# Searching over the biaxial strain in the (001) plane for a target density in LaLuAl2O6 (I-42m)

The task is to find the biaxial strain in the (001) plane at which LaLuAl2O6 (I-42m) has a density of 7.45 g/cm³, within 0.02 g/cm³. The calculations are carried out with SevenNet-l3i5 in SevenNet 0.13.0. The runs are restricted to -2, -1, 0, +1 and +2 %, and no other settings can be used.

The first calculation is made at +2 % and gives 7.11 g/cm³. The current value is too low, and stretching a crystal usually lowers its density. This points towards 0 %, where the result is 7.28 g/cm³.

From a straight line through the two most recent points, the target lies near −2.0 %. At −2 %, the nearest available setting, the result is 7.46 g/cm³. That is within the tolerance, so the search finishes after three runs.